### Finding the biaxial strain in the (110) plane that gives Ba2HfO4 (I4/mmm) the wanted static permittivity

We look for the biaxial strain in the (110) plane that gives Ba2HfO4 (I4/mmm) a static permittivity of 34.1, within 0.1. Each run is a PBEsol calculation in VASP 6.6.1. The available settings are -1, -0.5, 0, +0.5 and +1 %. No other values can be used.

We start at -0.5 %. The result is 32.0. This is too low. One run does not show which way to go. So we make a second run at +0.5 %. It gives 33.2. A straight line through the last two runs reaches the target at about +1.25 %. The nearest available setting is +1 %. It gives 34.1. That meets the target of 34.1. No more runs are needed.